Matching a target Young's modulus within a set of crystals of four elements

Which of 11 crystals of four elements has a Young's modulus of 130.5 GPa, within 6.0 GPa? The Young's modulus is calculated with SevenNet-l3i5 in SevenNet 0.13.0 for one candidate at a time. Earlier calculations give the following values of volume per atom for the candidates.

| candidate | structure | volume per atom (Å³) |
|---|---|---|
| ZrSn2PbO6 | P4/mmm | 15.2 |
| TaNbVN3 | P3m1 | 10.1 |
| LuAlGa2O6 | R3 | 10.4 |
| Sr2BiSbO6 | C2/m | 15.3 |
| Hf2SiSnO8 | P-1 | 11.4 |
| MgHfZn3O6 | R3m | 12.3 |
| NiIr3Si3Ge | Pm | 14.3 |
| La8SeS7O4 | Pm | 23.4 |
| Ni2PdIrSi4 | Pm | 13.5 |
| Hf2Co4SiGe3 | Amm2 | 14.3 |
| HfTiSbP | P-6m2 | 19.5 |

Guide for the choice: in earlier results on crystals of four elements, those with a larger volume per atom mostly had a lower Young's modulus. The first candidate is NiIr3Si3Ge, with a Young's modulus of 117.5 GPa. That is too low. Next comes a crystal with a smaller volume per atom: Ni2PdIrSi4, at 13.5 Å³. It gives 128.0 GPa. This is the crystal that was sought. The search ends.